# Which pressure gives KLaO2 (R-3m) the density we want?

The task is to find the pressure at which KLaO2 (R-3m) has a density of 4.85 g/cm³, within 0.02 g/cm³, using r2SCAN calculations in VASP. Not every setting is open to calculation. Runs can be carried out at 0, 2.5, 5 and 7.5 GPa only.

To begin with, a calculation at 0 GPa yields 4.70 g/cm³. It is well established that pressure raises the density. Given that the current value is too low, 5 GPa is the natural next choice, and it yields 5.01 g/cm³. Drawing a straight line through the last two results points to roughly 2.4 GPa. The closest setting on offer, 2.5 GPa, yields 4.86 g/cm³. Close enough: the search is complete.

For reference, the following table collects each run from the account above, in the order it was done.

| pressure (GPa) | density (g/cm³) |
|---|---|
| 0 | 4.70 |
| 5 | 5.01 |
| 2.5 | 4.86 |